A crystal with a chosen surface energy among films with (11-20) faces

Using PBEsol+D3 in SIESTA 5.4.2, the surface energy was calculated for one candidate at a time, to find which of 9 films with (11-20) faces reaches 0.38 J/m², within 0.04 J/m².

The mean nearest-neighbour distance of each candidate is known from earlier calculations and listed below.

| candidate | crystal structure | film | mean nearest-neighbour distance (Å) |
|---|---|---|---|
| GaInSb2(11-20) | P3m1 | 9.1 Å | 2.69 |
| LaAuO2(11-20) | R-3m | 7.8 Å | 2.07 |
| CdO(11-20) | wurtzite | 3.6 Å | 2.11 |
| CdS(11-20) | wurtzite | 6.2 Å | 2.47 |
| InN(11-20) | wurtzite | 9.0 Å | 2.13 |
| Zn3Te2Se(11-20) | P3m1 | 4.3 Å | 2.50 |
| MgGeN2(11-20) | P3m1 | 11.2 Å | 1.87 |
| MgZnSe2(11-20) | R3m | 4.1 Å | 2.43 |
| CdTe(11-20) | wurtzite | 4.6 Å | 2.75 |

Within films with (11-20) faces, the mean nearest-neighbour distance and the surface energy have mostly moved in opposite directions in earlier results: a larger mean nearest-neighbour distance, a lower surface energy. That helps decide where to look.

First in line is MgGeN2(11-20). Its surface energy is 1.49 J/m².

Above the target, so the search turns to a larger mean nearest-neighbour distance. For GaInSb2(11-20), with a mean nearest-neighbour distance of 2.69 Å, the result is 0.55 J/m².

The result lies above the target. We therefore moved to a larger mean nearest-neighbour distance and tried CdTe(11-20) (2.75 Å), which gives 0.39 J/m².

The search is finished: this is the crystal that was sought, found after three runs.